### Locating the share of Sn replaced by Pb at which SnSe (single layer) reaches a set mean nearest-neighbour distance

The aim is to find the share of Sn replaced by Pb at which SnSe (single layer) has a mean nearest-neighbour distance of 2.75 Å, to within 0.01 Å. Calculations use MACE-MPA-0 in MACE 0.3.16. Runs are possible only at 0, 25, 50, 75 and 100 %, so the answer is limited to these settings.

Starting from 0 %, the calculation returns 2.72 Å.

Run one was made at the edge of the available settings. Its value was too low, which leaves settings on one side only. Setting 25 % comes next and gives 2.75 Å. That meets the target of 2.75 Å within the tolerance. The search ends after two runs.